Target: a surface energy of 1.18 J/m² for Si2GeC (Pmn2_1), within 0.02 J/m². The setting varied is thickness of a film with (100) faces, and the surface energy is calculated with PBEsol using CP2K 2026.2. Runs are available only at 5.1, 6.8, 8.5 and 10.1 Å.

At 10.1 Å, the starting point, the result is 1.05 J/m². Too low at the extreme setting means every candidate left lies on one side of it. The next run uses 6.8 Å and returns 1.24 J/m². With the target bracketed by 6.8 Å and 10.1 Å, 8.5 Å was chosen next and gives 1.18 J/m². This lies within tolerance of the target of 1.18 J/m², and the search ends after three runs.